The aim is a crystal with a band gap of 8.155 eV, within 0.200 eV, chosen from 15 crystals of four elements. Candidates are calculated one by one with HISS in the unnamed plane-wave code. Earlier calculations give me the mean nearest-neighbour distance for each candidate, as follows.

| candidate | mean nearest-neighbour distance (Å) |
|---|---|
| CdGeAsP (I2_12_12_1) | 2.41 |
| Ga2Ag2TeSe3 (C2) | 2.50 |
| CoCuAgSn (Pmmm) | 2.62 |
| ZnInAsTe (R3m) | 2.54 |
| Ga6SbAs4P (P3m1) | 2.44 |
| Ti2V2SiGe (P4mm) | 2.53 |
| In6SbAs4P (P3m1) | 2.62 |
| Sr2NiCuP2 (P-6m2) | 2.59 |
| Hf2SiGeO8 (I-4m2) | 1.74 |
| SrCaGe2O6 (P4/mmm) | 2.02 |
| Al2GaIn2P5 (R3m) | 2.39 |
| NiCuPd4Sn2 (Pmmm) | 2.69 |
| Sc2FeGe2Sn4 (I4/mmm) | 2.64 |
| ZrTiV2O8 (P1) | 1.83 |
| ZrTiSi3Ge (C2) | 2.60 |

Earlier results tell me that, for crystals of four elements, the band gap mostly goes down when the mean nearest-neighbour distance goes up. This guides which candidate I try next.

I start with NiCuPd4Sn2, whose band gap comes out at 0.000 eV.

The result is too low. The next candidate should have a smaller mean nearest-neighbour distance, so I take Hf2SiGeO8, with 1.74 Å, and obtain 8.167 eV.

That meets the target 8.155 eV within the tolerance, so the search ends with this crystal.